For RbI (rock salt), the task is to tune the share of Rb replaced by Li until the maximum zone-centre vibration frequency is 175.62 cm⁻¹, within 5.00 cm⁻¹. Each setting is calculated with PET-OMAD-S in UPET 0.3.1. Only the settings 0, 25, 75 and 100 % are available for runs.

The first run, at 0 %, gives 73.49 cm⁻¹. The first run already used the setting at the end of the range, and its value came out too low. Only settings on one side remain, so the next run used 25 %, which gave 94.23 cm⁻¹.

Since the last step did not go far enough, the next setting is 75 %, further in the same direction, with a result of 161.22 cm⁻¹. We are closer but not there yet, so we continued in the same direction to 100 %. It gives 179.08 cm⁻¹. That meets the target of 175.62 cm⁻¹ within the tolerance, which ends the search after four runs.